### Finding the thickness of a film with (110) faces that gives AlFe (CsCl type) the net spin moment per atom we want

Our task is to find the thickness of a film with (110) faces at which AlFe (CsCl type) has a net spin moment per atom of 0.63 μB, within 0.02 μB. We shall do this by running PBEsol calculations in GPAW. Each calculation has to use one of the settings listed here: 4, 6, 8 and 10.1 Å.

A first run at 8 Å returns 0.69 μB.

Since the result is too high and one point tells us nothing about the direction, we add a run at 6 Å. This gives 0.79 μB.

That was the wrong direction, so the next run is at 10.1 Å, on the opposite side. The result is 0.62 μB.

That is close enough to the target of 0.63 μB, and we can stop.